Finding the pressure that gives Zn3GaInO6 (R3m) a chosen mean nearest-neighbour distance

The aim is a mean nearest-neighbour distance of 1.932 Å for Zn3GaInO6 (R3m), within 0.002 Å, and the setting to vary is the pressure. Each run is a PBEsol calculation in VASP 6.6.1. My calculations are limited to the following settings: 0, 3, 6 and 12 GPa.

I begin at 0 GPa, which gives 1.975 Å. The value so far is too high. Since pressure usually brings the atoms closer together, I move to 3 GPa, which gives 1.963 Å. From a straight line through the two latest points I estimate about 10.8 GPa. So I run at 12 GPa, the nearest setting available, and find 1.932 Å. That is within the tolerance, so I stop here.